Search among crystals that contain chromium for a target mean nearest-neighbour distance

Target: a mean nearest-neighbour distance of 2.79 Å, within 0.02 Å. Candidates: 11 crystals that contain chromium. Method: PBEsol in VASP 6.6.1, one candidate per run. The following table gives the mean atomic mass of each candidate, known before the search.

```
candidate  structure  mean atomic mass (u)
CrMoO6        P4/mbm                  30.5
TaCrC2          R-3m                  64.2
NbCrC         P4/nmm                  52.3
Cr3Si4As2       C222                  46.5
CrW2CO2         Amm2                  77.3
CrO2        fluorite                  28.0
TiCrN2          P2/m                  32.0
TiV3Cr8        P-4m2                  51.4
NbCrPb         P-62m                 117.4
Cr2CuS4       spinel                  42.3
NbCrWN3          R32                  61.8
```

For crystals that contain chromium, earlier results link a higher mean atomic mass to a larger mean nearest-neighbour distance in most cases. Candidates are chosen with this in mind.

For TaCrC2, the first candidate, the mean nearest-neighbour distance is 2.12 Å.

The value is too low. The candidate NbCrPb has a higher mean atomic mass, 117.4 u, and its result is 2.80 Å.

This crystal is the one sought, and the search stops after two runs.